An ionisation energy of 3.49 eV, within 0.20 eV, is the target of this search among 13 films that contain oxygen. For each candidate, the ionisation energy is obtained from a separate PBE0@PBE calculation in GPAW. The geometries are those obtained from an earlier relaxation with PBE. For each candidate, the band gap obtained in earlier calculations is shown below.

```
candidate           crystal structure                    film  band gap (eV)
Si2N2O(010)                    Cmc2_1                   8.3 Å           5.15
Li3Zn2SbO6(010)                  C2/m                   4.6 Å           4.51
BeO(100)                     P4_2/mnm                  11.6 Å           8.01
Cs2O(11-20)                      R-3m                   8.5 Å           2.58
TaNO(001)                      P2_1/c                   7.7 Å           3.86
ZrGeO4(001)                    I4_1/a                   5.3 Å           6.07
Cs3Na6B3Se2O7(100)                  –  9 Å, Se at the surface           3.44
BaHgO2(11-20)                    R-3m                   6.3 Å           4.12
NbBO4(110)                   I4_1/amd                   4.4 Å           5.17
HfSiO4(110)                     F-43m                  11.7 Å           3.34
BaLaGaO4(100)                    I4mm                   6.0 Å           3.24
MgSiO3(10-11)                     R-3                   8.0 Å           5.58
GaInO3(0001)                      R-3                  14.3 Å           3.77
```

For films that contain oxygen, it is known from earlier results that a larger band gap is mostly accompanied by a higher ionisation energy. This trend is used to select the next candidate. As the first candidate, Li3Zn2SbO6(010) is calculated, and its ionisation energy comes out as 7.25 eV. A smaller band gap is sought in the next candidate because the last result lies above the target. This leads to Cs2O(11-20), with 2.58 eV, which gives 3.53 eV. This crystal is therefore accepted as the one looked for, and the search is concluded.